Our aim was to tune the biaxial strain in the (0001) plane until the minimum direct gap of Zn3Be2Se2S3 (R3m) came within 0.01 eV of 1.83 eV. All runs were done in VASP with PBEsol. The calculations could be done at -2.25, -1.5, -0.75 and 0 % only.

The run at -0.75 % comes out at 1.96 eV. Since this is too high and we do not yet know which way the value changes, we also ran -1.5 %, which gives 1.90 eV. A straight line through the last two runs reaches the target at about -2.37 %. The nearest setting we can use is -2.25 %, and it gives 1.82 eV. That lies within the tolerance of the target, so no more runs are needed.